### Looking through crystals of space group Pmmm for a crystal with a given formation energy

We search 11 crystals of space group Pmmm for one with a formation energy of −0.718 eV/atom to within 0.100 eV/atom, running SevenNet-l3i5 calculations in SevenNet one candidate at a time. For every candidate, the mean atomic mass is already known and listed here.

```
candidate   mean atomic mass (u)
CoNiIrW                    123.4
TaW3Si8                     79.8
SiGe2SnO8                   35.0
Zr3GeO8                     39.5
Al8Co3Ni5                   42.9
BaSrHfTiO6                  54.7
CoNiPtW                    124.1
NiPdPt2                    138.8
SrCaTiNbO6                  36.4
CaCuTeO                     61.8
InCuAgPt                   120.3
```

Earlier results for crystals of space group Pmmm show that those with a higher mean atomic mass mostly have a higher formation energy. We use this to guide the choice.

For Zr3GeO8, the first candidate, we obtain −2.686 eV/atom. With the result below the target, the next choice is InCuAgPt, which has a higher mean atomic mass of 120.3 u. Its result is −0.173 eV/atom. We need to come down, so we try a lower mean atomic mass: TaW3Si8 at 79.8 u, which gives −0.375 eV/atom. Since the result is above the target, we pick a crystal with a lower mean atomic mass, namely CaCuTeO (61.8 u). It gives −0.752 eV/atom. That matches the target of −0.718 eV/atom, so this is the crystal we were looking for, found after four runs.